### Finding the pressure at which ScAuSn (half-Heusler) reaches a chosen density

Using CP2K and optB88-vdW, we search for the pressure at which ScAuSn (half-Heusler) reaches a density of 8.737 g/cm³ within 0.007 g/cm³. Calculations are available only at the following settings: 0, 0.5, 1 and 1.5 GPa.

A first calculation at 0 GPa returns 8.643 g/cm³. Recall that pressure raises the density. The value so far being too low, the next run takes 0.5 GPa, and the result is 8.690 g/cm³.

The linear estimate from the last two runs is about 1.00 GPa. Taking the nearest setting, 1 GPa, we find 8.737 g/cm³. So 1 GPa is the answer, giving 8.737 g/cm³.